This search looked for the biaxial strain in the (110) plane that gave Mg2ZnCdO4 (P4/mmm) a maximum zone-centre phonon frequency without LO shift of 621.07 cm⁻¹, within 4.00 cm⁻¹. The maximum zone-centre phonon frequency without LO shift was calculated with PBEsol, using VASP. Runs were possible only at the settings -2, -1, 0, +1 and +2 %, so the calculations were limited to these values.

The first setting tried was 0 %, and the result was 562.89 cm⁻¹. The value was below the target. Since one run could not show the direction, a second run was made at -1 %, which gave 589.32 cm⁻¹. From a straight line through the two most recent runs, the target lay at about -2.2 %. The next run was made at -2 %, the nearest available setting, and gave 618.79 cm⁻¹. This met the target of 621.07 cm⁻¹ within the tolerance, so the search was complete.